For NiCuRh (I4mm) I wanted the biaxial strain in the (001) plane at which the volume per atom reaches 12.59 Å³, within 0.01 Å³. I searched for it with PBE calculations in Quantum ESPRESSO. The settings are limited to -1, 0, +1 and +2 %, so any run has to use one of them.

The search began at -1 %, with a result of 12.43 Å³.
At this point the result was too low. It is known that stretching a crystal usually gives it more volume, and that told me which side to search on. The next setting was +1 %, with a result of 12.53 Å³.
Drawing a straight line through the last two results, I expected the target near +2.2 %. The closest setting I could use was +2 %, which gave 12.59 Å³.
Since this lies within the tolerance, no further runs were needed. The search took three runs in total.

For reference, here are all of these runs in the order they were carried out.

```
strain (%)  volume per atom (Å³)
-1                         12.43
1                          12.53
2                          12.59
```